The goal is a surface energy of 0.97 J/m², within 0.03 J/m². The candidates are 12 films that contain cadmium. We calculate them one after the other with PBEsol, using Quantum ESPRESSO 7.5. For each candidate, the mean nearest-neighbour distance is known from earlier work. Here are the values.

| candidate | crystal structure | film | mean nearest-neighbour distance (Å) |
|---|---|---|---|
| MgCd2S3(11-20) | P3m1 | 8.2 Å | 2.4343 |
| MgCd4Se5(100) | I-4m2 | 6.4 Å | 2.5776 |
| CdTe(110) | zinc blende | 4.6 Å | 2.7446 |
| Cd2Hg2Te3Se(11-20) | P3m1 | 6.8 Å | 2.7117 |
| Cd2SnO4(010) | Pbam | 14.9 Å | 2.1124 |
| CdO(001) | rock salt | 11.8 Å | 2.3449 |
| CdHgS2(11-20) | R3m | 6.2 Å | 2.4723 |
| CdAs(001) | Pbca | 8.0 Å | 2.5426 |
| Cd2PI(11-20) | R3m | 6.5 Å | 2.5435 |
| MgZn2CdO4(010) | Amm2 | 3.9 Å | 1.9411 |
| Cd3TeSe2(10-10) | P6_3mc | 3.8 Å | 2.6036 |
| CdSnO3(001) | C2/m | 21.1 Å | 2.0603 |

Which candidate comes next? For films that contain cadmium, earlier results help. A larger mean nearest-neighbour distance there mostly means a lower surface energy.

The first candidate is MgCd2S3(11-20). The calculation gives 0.48 J/m². The result is too low, so we go to a smaller mean nearest-neighbour distance. The next candidate is CdO(001) (mean nearest-neighbour distance 2.3449 Å). We get 0.68 J/m². The value is below the target. So the next crystal should have a smaller mean nearest-neighbour distance. Cd2SnO4(010) has 2.1124 Å, and it gives 0.96 J/m². This matches the target of 0.97 J/m². The search ends here.